Search over share of Hf replaced by Zr for a given density of HfWN2 (P-6)

This part of the data set records a search for the share of Hf replaced by Zr that brings the density of HfWN2 (P-6) to 14.025 g/cm³, to within 0.200 g/cm³, using calculations with PET-MAD-S 1.6 in UPET 0.3.1. Runs can be carried out at 0, 33.3, 66.7 and 100 % and at no other settings.

Starting at 66.7 %, the value obtained is 11.807 g/cm³.

The result is too low, but one run cannot show which way the setting should change, so the next calculation is done at 0 %. It gives 14.025 g/cm³. The result falls within the tolerance around the target 14.025 g/cm³, which ended the search after two runs.